Identification of a crystal with the required degree of spin polarisation near the Fermi level among crystals that contain vanadium

The search covers 8 crystals that contain vanadium, with a target degree of spin polarisation near the Fermi level of 63.2 % and a tolerance of 2.0 %. Calculations are made with WC in SIESTA 5.4.2, one candidate at a time. Prior to these calculations, the structures had been relaxed with r2SCAN. The following table gives the mean atomic mass of each candidate, known in advance.

```
candidate,mean atomic mass (u)
TiVO3 (cubic perovskite),29
VO2 (rutile),28
RbV2SbO6 (I-42m),41
NbVO4 (Cmmm),35
V2Zn5In (C222),68
V2Zn5Al (C222),57
V3Pd3Pt2Ge2 (P3m1),101
V2Zn5Pt (C222),78
```

The choice is guided by a trend seen in earlier results for crystals that contain vanadium: as the mean atomic mass rises, the degree of spin polarisation near the Fermi level mostly falls.

1. The first candidate is VO2, with a degree of spin polarisation near the Fermi level of 97.0 %.
2. The result is too high. V2Zn5Al, whose mean atomic mass is higher at 57 u, follows and gives 53.7 %.
3. Since the value is too low, RbV2SbO6 is calculated next for its lower mean atomic mass of 41 u. The result is 81.3 %.

The search was ended without a match. From the results obtained and the rule applied in the search, the wanted crystal is expected to have a mean atomic mass between 41 u and 57 u, but none of the untried candidates falls in this range. The closest value was found for V2Zn5Al, at 53.7 %.